PBE calculations in VASP 6.6.1, done one candidate at a time, are used to find which of 15 films with (11-20) faces has an ionisation energy within 0.1 eV of 6.6 eV. The following table collects the band gap of the candidates, as obtained in earlier calculations.

| candidate | crystal structure | film | band gap (eV) |
|---|---|---|---|
| ScAlO3(11-20) | R3c | 7.6 Å | 3.712 |
| AlGaInSb3(11-20) | P3m1 | 4.5 Å | 1.149 |
| KSbO3(11-20) | R-3 | 11.0 Å | 2.269 |
| AlGa2AsP2(11-20) | P3m1 | 7.9 Å | 1.245 |
| Al4GaSb5(11-20) | R3m | 8.8 Å | 0.750 |
| Al3GaSb3As(11-20) | R3m | 8.6 Å | 0.828 |
| Ga2In3Sb4As(11-20) | R3m | 6.8 Å | 0.322 |
| CuInS2(11-20) | P6_3/mmc | 9.8 Å | 0.905 |
| MgZnSe2(11-20) | R3m | 12.4 Å | 2.041 |
| AlIn4As5(11-20) | R3m | 8.6 Å | 0.945 |
| ZnCdSeS(11-20) | R3m | 6.1 Å | 1.782 |
| Cd4HgS5(11-20) | R3m | 8.4 Å | 1.415 |
| Zn3CdSe2S2(11-20) | P3m1 | 6.0 Å | 2.068 |
| AlBPN(11-20) | P3m1 | 4.8 Å | 1.444 |
| CaCdAsCl(11-20) | P-6m2 | 4.7 Å | 1.994 |

Earlier results for films with (11-20) faces show that those with a larger band gap mostly have a higher ionisation energy, and we use this to guide the choice.

1. The first candidate is Zn3CdSe2S2(11-20), and its ionisation energy comes out as 5.9 eV.
2. Because the last result is too low, the next choice is ScAlO3(11-20), a crystal with a larger band gap (3.712 eV). It gives 6.6 eV.

With this result inside the tolerance, the search stops here, after two runs.